There are 13 crystals of space group P6_3/mmc that contain molybdenum to choose from. The aim is a density of 11.86 g/cm³, within 0.20 g/cm³. Candidates are calculated one after the other with PET-MAD-S 1.6 in UPET 0.3.1. The following table gives one known value per candidate, the mean atomic mass.

```
candidate  mean atomic mass (u)
Ga2Mo                     78.47
GaMo2C                    68.41
MoB2                      39.19
TaMo2N3                   69.15
Mo2N                      68.64
NbMo2N3                   54.47
Zr2MoN                    73.10
MoAs                      85.44
MoN                       54.98
MoP2                      52.63
Ru3Mo                     99.79
WMo2N3                    69.63
MgMoN2                    37.07
```

Earlier results for crystals of space group P6_3/mmc that contain molybdenum show a pattern. Those with a higher mean atomic mass mostly have a higher density. This guides our choice among them.

1. The search begins with MoB2, which gives 7.12 g/cm³.
2. The value lies below the target. So the next candidate should have a higher mean atomic mass. We take MoAs, whose mean atomic mass is 85.44 u. The result is 8.74 g/cm³.
3. This is below the target. A higher mean atomic mass should help. Ru3Mo has a mean atomic mass of 99.79 u, and its result is 11.85 g/cm³.

This crystal meets the target within the tolerance. No further candidates are needed.